Searching crystals of space group P4/mmm for a chosen heat capacity at 300 K

One by one, 16 crystals of space group P4/mmm can be calculated with PBEsol in Quantum ESPRESSO 7.5. The question is which of them has a heat capacity at 300 K of 24.4 J/(K·mol of atoms), within 0.2 J/(K·mol of atoms).

The following table lists the mean nearest-neighbour distance of the candidates, known from earlier calculations.

| candidate | mean nearest-neighbour distance (Å) |
|---|---|
| Sc2SeS | 2.64 |
| Mg2AgAu | 2.83 |
| Sc2AsP | 2.67 |
| ZrHfGe2 | 2.69 |
| K4TeSe | 3.35 |
| La2SeS | 2.96 |
| Mg4SiPb | 2.81 |
| Al2NiRh | 2.51 |
| Ba2SeS | 3.23 |
| Al2CuIr | 2.56 |
| SrAuO2 | 2.25 |
| K4SeS | 3.20 |
| ScAlN2 | 2.15 |
| AgAu | 2.85 |
| TiGaN2 | 2.09 |
| LaScAs2 | 2.90 |

Earlier results for crystals of space group P4/mmm show that those with a larger mean nearest-neighbour distance mostly have a higher heat capacity at 300 K. This guides the choice of the next candidate.

Calculated first, TiGaN2 yields a heat capacity at 300 K of 20.1 J/(K·mol of atoms). Since the result is too low, the search turns to LaScAs2, whose mean nearest-neighbour distance is larger at 2.90 Å. Its result is 24.6 J/(K·mol of atoms). The value lies within the tolerance, which makes this crystal the answer to the search.